This search covers 10 crystals of space group P-3m1. The aim is a volume per atom of 16.07 Å³, with a tolerance of 0.60 Å³, and the volume per atom is computed with SevenNet-0 in SevenNet 0.13.0 for one candidate at a time.

The mean atomic mass is already known for each candidate and is listed in the table below.

```json
[
  {"candidate": "Na2GaCoO4", "mean atomic mass (u)": 29.8},
  {"candidate": "Si2Ge", "mean atomic mass (u)": 42.9},
  {"candidate": "Hf2TeN2", "mean atomic mass (u)": 102.5},
  {"candidate": "Hf2PC", "mean atomic mass (u)": 100.0},
  {"candidate": "Ti2CrN3", "mean atomic mass (u)": 31.6},
  {"candidate": "Au3Bi2", "mean atomic mass (u)": 201.8},
  {"candidate": "Hf2CO", "mean atomic mass (u)": 96.2},
  {"candidate": "TiSnO4", "mean atomic mass (u)": 38.4},
  {"candidate": "Ti3CN2", "mean atomic mass (u)": 30.6},
  {"candidate": "Ba2TiNbS6", "mean atomic mass (u)": 60.8}
]
```

A useful guide comes from earlier results for crystals of space group P-3m1: where the mean atomic mass is higher, the volume per atom is mostly larger as well.

A first run for Ti3CN2 yields 9.80 Å³. That is too low, so the next candidate should have a higher mean atomic mass. We chose Hf2CO, whose mean atomic mass is 96.2 u, and it gives 12.29 Å³. A linear estimate from the two most recent results gives a mean atomic mass of about 195.8 u. The nearest remaining crystal is Au3Bi2, with 201.8 u, and it gives 24.98 Å³. That is too high, so the next candidate should have a lower mean atomic mass. We chose Hf2TeN2, whose mean atomic mass is 102.5 u, and it gives 16.38 Å³. This is within the tolerance, so this crystal is the one sought.